Which of 9 crystals that contain aluminium has a shear modulus of 146 GPa, within 4 GPa? We answer this by calculating candidates one by one with PET-OMAD-S in UPET 0.3.1.

Earlier calculations provide the volume per atom of each candidate, and we list these values here.

| candidate | structure | volume per atom (Å³) |
|---|---|---|
| AlGa2In2As5 | Imm2 | 24.9 |
| HfNbAlN3 | P-3m1 | 10.2 |
| AlGa2As2N | I-4m2 | 18.4 |
| Al2Os | I4/mmm | 13.8 |
| AlPt | P2_13 | 14.4 |
| CaAl2Ga2 | P-3m1 | 21.8 |
| Nb3Al | Pm-3n | 17.0 |
| SrAl2P2 | P6_3/mmc | 22.3 |
| InAlN2 | R3m | 12.9 |

The choice is guided by a trend seen in earlier results for crystals that contain aluminium: a larger volume per atom mostly comes with a lower shear modulus.

The first candidate is AlPt, and its shear modulus comes out as 71 GPa. Being below the target, this points to a smaller volume per atom, so we try HfNbAlN3 at 10.2 Å³. It yields 147 GPa. This is the crystal that was sought, so the search ends here.